### Searching among crystals that contain nitrogen for a set value of band gap

The question is which of 10 crystals that contain nitrogen has a band gap of 1.402 eV, within 0.060 eV. The band gap is calculated one candidate at a time with PBE+D3(BJ) in VASP.

For each candidate, the formation energy is already available from earlier calculations. These values are collected in the following table.

```
candidate     structure  formation energy (eV/atom)
InAuNF              R3m                      -0.097
LiHN2O6             R32                       0.886
ZrHf2TiBr4N4       Fmm2                      -1.734
B4AsN3            P-6m2                       0.232
HfTiBrN2Cl           Pm                      -1.720
YVBr2N2             R3m                      -1.238
InCuNF              R3m                      -0.299
BiSbN2F2           C2/c                      -0.760
Al4B4SbAs3N4      P-6m2                      -0.037
In3B5N8            P3m1                       0.157
```

For crystals that contain nitrogen, earlier results link the formation energy and the band gap. Where the formation energy is higher, the band gap is mostly smaller. This guides the selection.

1. First, HfTiBrN2Cl is calculated. The result is 1.109 eV.
2. The target is higher than this result. A candidate with a lower formation energy is therefore chosen. ZrHf2TiBr4N4, at -1.734 eV/atom, gives 1.388 eV.

This matches the target of 1.402 eV within the tolerance. It is the crystal that was sought.